## Crystals of space group Fm-3m: selection by band gap

Which of 12 crystals of space group Fm-3m has a band gap of 3.42 eV, within 0.10 eV? The band gap is calculated with HSE06@PBE in GPAW, one candidate at a time. The crystal structures had been relaxed beforehand with a different method, LDA. Known values of the mean atomic mass for the candidates are as follows.

| candidate | mean atomic mass (u) |
|---|---|
| Rb2SnCl6 | 55.82 |
| K2TaNbO6 | 44.80 |
| CsInF3 | 60.94 |
| TaPb2BiO6 | 90.03 |
| Cs2TeCl6 | 67.35 |
| K2TeCl6 | 46.50 |
| Cs2GeCl6 | 61.24 |
| Tl2TeCl6 | 83.23 |
| Cs2InTlF6 | 69.90 |
| Sr2ZnMoO6 | 43.26 |
| CsTlCl3 | 88.73 |
| K2SiF6 | 24.47 |

Among crystals of space group Fm-3m, a higher mean atomic mass has in earlier results mostly gone with a smaller band gap. The search makes use of this. For the first candidate, CsTlCl3, the band gap is found to be 1.00 eV. This is too low, so a crystal with a lower mean atomic mass is taken next: Cs2TeCl6, whose mean atomic mass is 67.35 u. It gives 3.16 eV. From a straight line through the last two points, a mean atomic mass of about 64.78 u is expected to meet the target. Cs2GeCl6 comes closest at 61.24 u and gives 3.32 eV. The crystal therefore meets the requirement, and the search stops after three runs.